**Searching among films with (110) faces that contain tungsten for a crystal with a chosen surface energy**

The aim is to find which of 11 films with (110) faces that contain tungsten has a surface energy of 3.3 J/m², within 0.1 J/m², calculating one candidate at a time with PBE in CP2K 2026.2.

Earlier calculations already provide mean nearest-neighbour distance for all candidates, summarised in this table.

| candidate | crystal structure | film | mean nearest-neighbour distance (Å) |
|---|---|---|---|
| TiRu2W(110) | P4/mmm | 6.3 Å | 2.6276 |
| W6C5(110) | C2/m | 8.7 Å | 2.0299 |
| TaW3(110) | Fm-3m | 4.5 Å | 2.6284 |
| NiW2(110) | I4/mmm | 9.0 Å | 2.5940 |
| WO2(110) | P4_2/mnm | 7.0 Å | 1.9469 |
| WSiGe(110) | I4mm | 9.2 Å | 2.5594 |
| WGe2(110) | I4/mmm | 14.0 Å | 2.6221 |
| TiRh2W(110) | P4/mmm | 3.9 Å | 2.5413 |
| W(110) | bcc | 8.9 Å | 2.6893 |
| Ag4WO4(110) | I4/mmm | 9.9 Å | 2.0904 |
| TiV2W(110) | Heusler | 6.5 Å | 2.5987 |

The choice of candidates draws on earlier results for films with (110) faces that contain tungsten, in which those with a larger mean nearest-neighbour distance mostly show a higher surface energy.

1. Starting with TiV2W(110), the calculation gives 2.4 J/m².
2. The value lies below the target. A candidate with a larger mean nearest-neighbour distance is needed. W(110), at 2.6893 Å, gives 3.3 J/m².

The search is complete after two runs, since this crystal meets the target.